Search over pressure for HfTi2O6 (C222): the lattice parameter b should come to 10.2362 Å within 0.0100 Å. Calculations: PBE, ABINIT 10.8.3. The available settings are 0, 1, 2 and 4 GPa, and no runs can be made at other values.

Run 1 at 0 GPa yields 10.3367 Å. Current value: too high. It is known that pressure usually shortens the lattice parameters. This points to 1 GPa as the next setting, and it gives 10.2842 Å.

A straight line through the last two runs reaches the target at about 1.9 GPa. Nearest available setting: 2 GPa, giving 10.2308 Å. That lies close enough to the target of 10.2362 Å, and the search stops here after three runs.